**Finding the shear strain between [001] and [110] at which Li4Br3Cl (Pm-3m) attains a chosen band gap**

This section concerns the shear strain between [001] and [110] needed for the band gap of Li4Br3Cl (Pm-3m) to reach 5.14 eV, within a tolerance of 0.01 eV. I ran PBE calculations in VASP at successive settings. Calculations can be carried out only at the following settings: 0, +1.12, +2.25 and +3.38 %.

The initial calculation at 0 % resulted in 5.20 eV. Starting from an extreme setting gave a value that was too high. With every remaining setting on one side, +2.25 % was tried next, and the result was 5.14 eV. This is close enough to 5.14 eV to fall within the tolerance, so no further runs were needed.